Screening crystals of space group Amm2 that contain oxygen for a chosen density

The target is a density of 3.23 g/cm³, within 0.20 g/cm³. The candidates are 11 crystals of space group Amm2 that contain oxygen. Each is calculated in turn with PET-OMat-S in UPET 0.3.1. The following table shows the mean atomic mass for each candidate. These values are known in advance.

\begin{tabular}{lr}
\hline
candidate & mean atomic mass (u) \\
\hline
Hf3SnO8 & 65.2 \\
VPb2SbO6 & 68.3 \\
WSiO5 & 41.7 \\
Hf3NbO8 & 63.0 \\
KHf2AsO6 & 56.7 \\
Ba3HfTi2O9 & 55.3 \\
WGeO5 & 48.1 \\
KScHf2O6 & 53.7 \\
NaZr2FeO6 & 35.7 \\
NbV3O10 & 29.0 \\
Zn2CdSnO4 & 53.2 \\
\hline
\end{tabular}

Among crystals of space group Amm2 that contain oxygen, a higher mean atomic mass mostly goes with a higher density. Earlier results show this. We use it to pick the next candidate. First candidate: Hf3SnO8, with a density of 9.44 g/cm³. This is too high. So a crystal with a lower mean atomic mass comes next. That is NbV3O10, with a mean atomic mass of 29.0 u. It gives 3.11 g/cm³. That is the crystal we wanted. The search took two runs.